## Choosing the share of Se replaced by S that gives Al2TeSe (single layer) a wanted band gap

This search concerns Al2TeSe (single layer) and its band gap. The target is 1.86 eV, with a tolerance of 0.03 eV. The setting to vary is the share of Se replaced by S, and the runs use r2SCAN in VASP. The available settings are limited to 0, 25, 50, 75 and 100 %.

The first setting tried is 100 %. The calculation gives 1.50 eV.

The first run was made at a setting at one end of the range, and its value was too low, so only settings on one side remain. The next run therefore uses 75 %, which gives 1.58 eV.

The value moved toward the target without reaching it. The search continues in the same direction at 50 %. It yields 1.73 eV.

A linear estimate from the last two runs puts the target near 28 %. The closest setting that can be used is 25 %. The run there gives 1.87 eV.

This value is close enough to 1.86 eV. The search ends after four runs.